### How the strain along [010] under uniaxial stress controls the density of Si3Ge2SnN8 (Pm)

Our question concerns Si3Ge2SnN8 (Pm): what strain along [010] under uniaxial stress brings its density to 4.556 g/cm³, give or take 0.006 g/cm³? To find out, we run PET-OMat-S calculations in UPET. The set of possible settings is fixed: runs can be made at -2, -1, 0, +1 and +2 %, but not at any other value.

At 0 %, where we start, the calculation gives 4.489 g/cm³.

Our current result is too low, and we know that stretching a crystal usually lowers its density. This tells us which side of the range to search, and the next run, with −2 %, gives 4.552 g/cm³.

This meets the target of 4.556 g/cm³ within the tolerance, and the search is complete.